The aim here is to find the pressure at which the volume per atom of ZnSnO2 (Pm) reaches 18.0 Å³, within 0.1 Å³. This is done with calculations using rev-vdW-DF2 in VASP. No settings other than 0, 0.5, 1, 1.5 and 2 GPa can be used in the calculations.

A first run is made at 0 GPa, and it gives 18.8 Å³. At this stage the value is too high. Since pressure lowers the volume per atom, the search moved to 1 GPa, and the calculation there gave 17.7 Å³. A straight line through the last two runs reaches the target at about 0.73 GPa. The nearest setting available is 0.5 GPa, which gives 18.2 Å³. The target of 18.0 Å³ lies between the results for 0.5 GPa and 1 GPa, which are neighbouring settings, but neither result is within the tolerance. The closest is 0.5 GPa, with 18.2 Å³. A straight line between the two results reaches the target at about 0.70 GPa.

The table below lists all the runs described above, in the order in which they were made.

| pressure (GPa) | volume per atom (Å³) |
|---|---|
| 0 | 18.8 |
| 1 | 17.7 |
| 0.5 | 18.2 |